Here the goal is a band gap of 1.5 eV for AlIn5N6 (P31m), within 0.1 eV, and the setting to vary is share of In replaced by Ga. All runs use PBE in VASP. Runs were only possible at 0, 40, 60, 80 and 100 %, so the answer is limited to those points.

I began at 40 % and got 0.8 eV. Since the value is too low and a single point gives no direction, I tried 60 % next, which gives 1.0 eV. Still short of the target after a step the right way, so the run goes on to 80 %. It gives 1.5 eV. With that, the target is met within tolerance and no further runs are needed.